For Nb3CN2 (P-3m1), I want the biaxial strain in the (0001) plane that puts the volume per atom at 10.927 Å³, within 0.020 Å³. The runs use PBEsol in VASP 6.6.1. My calculations cover -2.4, -1.2, 0, +1.2 and +2.4 % and nothing else.

Starting at 0 %, I get 10.675 Å³. So far the result is too low, and stretching a crystal usually gives it more volume. I therefore tried +2.4 % next and got 10.915 Å³. This falls within the tolerance, so I ended the search.